**Which of the crystals of four elements has the wanted band gap: work so far**

Which of the 15 crystals of four elements reaches a band gap of 1.628 eV, within 0.200 eV? We answer this by calculating candidates one at a time with PBE+D3 in ABINIT 10.8.3. The crystal structures were relaxed beforehand with PBEsol, a different method from the one used for these values.

The following table lists the mean atomic mass of each candidate, known before the search.

| candidate | structure | mean atomic mass (u) |
|---|---|---|
| Si2Ge3SnN8 | Pm | 36 |
| MgZn2CdO4 | P3m1 | 41 |
| CdHgSeS | R3m | 106 |
| MgSnCS | R3m | 47 |
| SiGeN2O | Cm | 29 |
| SiGeN2O | P2_1 | 29 |
| LiAg2BrCl2 | P3m1 | 62 |
| ZnHgSnSe4 | I-4 | 100 |
| SiGe2SnO8 | Immm | 35 |
| ZnHgSnS4 | I-4 | 73 |
| LiH2BrO | Cmcm | 21 |
| ZnHgSeS | P3m1 | 94 |
| K2Al2Sb2O7 | P-3m1 | 38 |
| LiH2IO | Cmcm | 30 |
| AlGaInSb3 | Imm2 | 96 |

We let earlier results guide the search. For crystals of four elements, those with a higher mean atomic mass have mostly shown a smaller band gap. The first candidate is SiGeN2O (P2_1), and its band gap comes out as 3.843 eV. Since the value is too high, we picked ZnHgSnS4, which has a higher mean atomic mass of 73 u. The result is 1.306 eV. A linear estimate from the two most recent results gives a mean atomic mass of about 67 u. The nearest remaining crystal is LiAg2BrCl2, with 62 u, and it gives 1.765 eV. The result lies close enough to 1.628 eV, which makes this crystal the one we wanted. The search ended after three runs.